We want the share of Sn replaced by Ge that brings the volume per atom of AuPtSn8 (C222) to 18.825 Å³, with a tolerance of 0.300 Å³. To find it, we run calculations with PBEsol in VASP at several settings. The available settings are limited to 0, 25, 62.5, 87.5 and 100 %.

Our first try is at 0 %, and it comes out at 24.176 Å³. We began at one end of the range and got a value above the target. The search can only continue in one direction now. Trying 25 % gives 22.627 Å³. Using a linear estimate through the last two points gives about 86 %. The nearest setting is 87.5 %, and there the value is 18.826 Å³. That is close enough to the target of 18.825 Å³, and we can stop.

All of the runs so far are collected in the following table, listed in the order they were made.

```json
[
  {"share replaced (%)": 0, "volume per atom (Å³)": 24.176},
  {"share replaced (%)": 25, "volume per atom (Å³)": 22.627},
  {"share replaced (%)": 87.5, "volume per atom (Å³)": 18.826}
]
```